At which biaxial strain in the (100) plane does the minimum direct gap of LiInO2 (I4_1/amd) reach 2.54 eV, to within 0.01 eV? Calculations with PBEsol in VASP 6.6.1 answer the question. The available runs cover 0, +1.2, +2.4 and +3.6 % and nothing in between.

A first run at +1.2 % returns 2.48 eV.

The value is below the target. One point gives no direction, so we try +3.6 % next and get 2.34 eV.

A linear estimate based on the last two runs lands at about +0.2 %, so the next run uses 0 %, the nearest available setting. It gives 2.54 eV.

This lies close enough to the target to end the search.